Determining the share of S replaced by Se that yields a target band gap in SiS2 (I-42d)

Calculations with HSE06@PBE in GPAW 26.7.0 are used to find the share of S replaced by Se at which the band gap of SiS2 (I-42d) matches 3.35 eV, with a tolerance of 0.04 eV. The crystal structures used in these calculations had previously been relaxed with PBEsol. Runs were possible at 0, 25, 50, 75 and 100 % only, and the discussion below is confined to these settings.

At 25 %, the initial calculation yields a value of 3.65 eV. This value is above the target, and a single run does not reveal in which direction the setting should change. A second calculation is therefore made at 50 %, giving 3.37 eV. The deviation from the target is within the tolerance. The search is accordingly complete after two runs.